## Tuning the lattice parameter a of Si2Ge3Sn (I-4m2) by varying the share of Ge replaced by C

Runs with PBEsol in GPAW 26.7.0 were used to locate the share of Ge replaced by C at which the lattice parameter a of Si2Ge3Sn (I-4m2) equals 3.992 Å to within 0.007 Å. Only 0, 3.7, 6.67 and 16.67 % are available as settings for the runs.

The first run, at 0 %, gives 4.050 Å. The opening run was at the limit of the settings and gave too high a value. All other settings are therefore on the same side, and 3.7 % came next. It returned 4.013 Å. A straight line through the last two runs reaches the target at about 5.8 %. The nearest available setting is 6.67 %, which gives 3.980 Å. The search ends without a match. The results for 3.7 % and 6.67 %, which are adjacent settings, bracket 3.992 Å, yet both miss the tolerance. Best is 6.67 % with 3.980 Å, and interpolating linearly gives about 5.6 %.